The question was at which pressure the band gap of Sc5Al3N8 (R-3m) came to 0.20 eV, within 0.01 eV. This was answered by PBEsol calculations in VASP. Runs were possible only at 0, 4, 8 and 12 GPa.

The series began at 0 GPa, with a result of 0.32 eV. The first run had used a setting at one end of the range, and its result was too high. Only settings on one side were left, so 8 GPa came next. It gave 0.24 eV. A linear estimate placed the target at about 12.0 GPa. The run was made at 12 GPa instead, as the nearest possible setting, and gave 0.20 eV. At 12 GPa the value was 0.20 eV, close enough to 0.20 eV. The search ended after three runs.